Finding the share of Ti replaced by Zr that gives TiPdSn (half-Heusler) a chosen mean nearest-neighbour distance

The task is to find the share of Ti replaced by Zr at which the mean nearest-neighbour distance of TiPdSn (half-Heusler) reaches 2.7521 Å, within 0.0040 Å. We answer this with r2SCAN calculations in VASP. Only the settings 0, 25, 50, 75 and 100 % can be used for runs.

The search begins with a run at 25 %, which gives 2.6837 Å. The value is too low. With only one run we cannot tell the direction, so we try 75 % next and get 2.7218 Å. The last step went the right way but not far enough, so the next run is at 100 %, further on. It gives 2.7546 Å. With that, the target is reached within the tolerance and the workflow stops.